## Finding the biaxial strain in the (001) plane that gives ZrO2 (P4_2/nmc) a chosen minimum direct gap

For ZrO2 (P4_2/nmc), I searched for the biaxial strain in the (001) plane that gives a minimum direct gap of 4.19 eV within 0.01 eV, using calculations with PBEsol in Elk. All structures were taken from an earlier relaxation with PBE. My calculations are limited to the settings -3.6, -2.4, -1.2 and 0 %.

I began with a run at 0 %, which gave 4.10 eV. Since I had started at one end of the range and the result was too low, I could only move in one direction. I chose -1.2 % next, and it gave 4.19 eV. Since this lies within the tolerance, I took it as the final result and stopped.